Calculations with PBEsol in VASP, one candidate at a time, are used to find which of 11 crystals that contain lanthanum has a formation energy of -0.41 eV/atom, within 0.10 eV/atom.

We start from known values. The mean nearest-neighbour distance of each candidate has been calculated before, and the table shows the results.

```json
[
  {"candidate": "La3AgIr8", "structure": "R3m", "mean nearest-neighbour distance (Å)": 2.773},
  {"candidate": "LaVO3", "structure": "Pnma", "mean nearest-neighbour distance (Å)": 2.065},
  {"candidate": "LaAlTe3", "structure": "I-4m2", "mean nearest-neighbour distance (Å)": 2.837},
  {"candidate": "LaSO", "structure": "Cmce", "mean nearest-neighbour distance (Å)": 2.280},
  {"candidate": "LaCo4Ni", "structure": "Cmmm", "mean nearest-neighbour distance (Å)": 2.464},
  {"candidate": "La2ScFeO6", "structure": "P4/mmm", "mean nearest-neighbour distance (Å)": 2.079},
  {"candidate": "LaS2", "structure": "P4/nmm", "mean nearest-neighbour distance (Å)": 2.882},
  {"candidate": "La2Zn6Sn3", "structure": "P-62m", "mean nearest-neighbour distance (Å)": 2.734},
  {"candidate": "La2Al6AuPt", "structure": "Cm", "mean nearest-neighbour distance (Å)": 2.622},
  {"candidate": "LaCrAsO", "structure": "P4/nmm", "mean nearest-neighbour distance (Å)": 2.388},
  {"candidate": "LaAlO3", "structure": "cubic perovskite", "mean nearest-neighbour distance (Å)": 2.042}
]
```

Earlier calculations on crystals that contain lanthanum show that the formation energy mostly increases with the mean nearest-neighbour distance. This rule, which we apply only to crystals that contain lanthanum, guides the choice.

1. For the first candidate, LaCrAsO, we obtain a formation energy of -1.80 eV/atom.
2. Since the value is too low, we look for a larger mean nearest-neighbour distance. La2Zn6Sn3, at 2.734 Å, gives -0.38 eV/atom.

That matches the target of -0.41 eV/atom, and the search is complete.